Reaching a set density in MoTeSe (R3m) by adjusting the biaxial strain in the (0001) plane

Which biaxial strain in the (0001) plane brings the density of MoTeSe (R3m) to 7.80 g/cm³, give or take 0.01 g/cm³? The answer comes from PBE+D3(BJ) calculations in GPAW 26.7.0. At present, the runs are limited to -1, 0, +1 and +2 %.

First, at 0 %: 7.70 g/cm³.

It is known that stretching a crystal usually lowers its density. With the current value too low, the next setting is -1 %, and it gives 7.80 g/cm³. Since this lies within the tolerance of the target, no further runs are needed.